This section identifies which of 9 films with (110) faces has a work function of 3.943 eV, within 0.050 eV. We calculated candidates one by one with RPBE in SIESTA 5.4.2. Earlier calculations give the mean nearest-neighbour distance of every candidate. These values are listed below.

```
candidate          crystal structure                     film  mean nearest-neighbour distance (Å)
Li5Ga6In4Ru5(110)                  –  11 Å, In at the surface                               2.6210
AgAu(110)                     P4/mmm                   10.3 Å                               2.9369
KNaAu2(110)                   P4/mmm                   10.7 Å                               3.1631
Al3Ni5Sn2(110)                     –  10 Å, Sn at the surface                               2.4794
Zn2NiPt(110)                       –   9 Å, Ni at the surface                               2.5585
BSb(110)                 zinc blende                    5.5 Å                               2.2874
LaYMg2Ag4(110)                     –   10 Å, Y at the surface                               3.0574
Al3Fe2Ni5(110)                     –  10 Å, Fe at the surface                               2.4635
CrAu4(110)                      I4/m                    9.2 Å                               2.8562
```

The choice of candidates followed a trend from earlier results for films with (110) faces. In these, the work function mostly falls as the mean nearest-neighbour distance rises. For BSb(110), the first candidate, the work function is 4.941 eV. The value is too high. The next candidate, Zn2NiPt(110), has a larger mean nearest-neighbour distance of 2.5585 Å and gives 4.190 eV. A linear estimate places the target near a mean nearest-neighbour distance of 2.6477 Å. The closest remaining candidate is Li5Ga6In4Ru5(110), with 2.6210 Å, which gives 3.731 eV. The search ended without a match. From the results so far and the search rule, the wanted crystal should have a mean nearest-neighbour distance between 2.5585 Å and 2.6210 Å. None of the untried candidates lies in this range. The closest result was that of Li5Ga6In4Ru5(110), with 3.731 eV.